**Screening crystals that contain nickel by mean nearest-neighbour distance**

Target: mean nearest-neighbour distance of 2.4990 Å, tolerance 0.0200 Å, among 13 crystals that contain nickel. Mean nearest-neighbour distance is computed per candidate, using CHGNet 0.3.0 in the chgnet package.

The table lists the known mean atomic mass of each candidate.

```
candidate     structure  mean atomic mass (u)
TiZn3NiSiO8         R3m                 32.77
La2TiNiO6        P4/mmm                 48.04
Ti3NiCu2S8         R-3m                 41.85
NiPt3        Cu3Au type                160.98
MnFeCo3Ni3         P4mm                 57.96
Cr3NiO6              R3                 31.07
Nb7Ni6             R-3m                 77.12
GaNi6Ge          P4/mmm                 61.81
Fe3NiN            Pm-3m                 48.05
NaNiO2             R-3m                 28.42
Hf2FeNiO6            R3                 56.75
BeNi          CsCl type                 33.85
ScNi2Si2         I4/mmm                 43.70
```

Guide for the selection: in earlier results for crystals that contain nickel, mean atomic masses and mean nearest-neighbour distances mostly rise together.

Starting with Ti3NiCu2S8, the mean nearest-neighbour distance comes out as 2.3020 Å.

Result too low. Next candidate GaNi6Ge, mean atomic mass 61.81 u, higher than before. Result 2.5117 Å.

This crystal meets the target within tolerance. The search stops here.